Target: in-plane stress of TiAl (P4/mmm) equal to 2.72 GPa within 0.50 GPa, varying biaxial strain in the (001) plane. Method EAM, code LAMMPS 22 Jul 2025. Only -3, -1.5, +1.5 and +3 % can be run, and nothing in between.

Starting at +3 % gives 4.30 GPa. The last value is too high, and more stretching needs more tensile stress. The next setting is therefore -1.5 %, with a result of -2.99 GPa. Fitting a line through the last two results puts the target near +2.0 %. I ran the nearest setting, +1.5 %: 2.45 GPa. That is within the tolerance of the target, so the search stops here after three runs.